A scan over the pressure to reach a wanted Fermi velocity for GaInSbAs (C2/m)

This search asks which pressure gives GaInSbAs (C2/m) a Fermi velocity of 10.78 ×10⁵ m/s, within 0.03 ×10⁵ m/s. The calculations are done with PBEsol in VASP 6.6.1. Runs can be done at 0, 2, 4 and 6 GPa, but not at any setting in between or beyond.

The first run, at 0 GPa, gives 10.39 ×10⁵ m/s. Starting at one end of the range gave a value below what we want. From here the search can only go one way, so we try 4 GPa. The result is 10.78 ×10⁵ m/s. That falls close enough to 10.78 ×10⁵ m/s, and the search is done.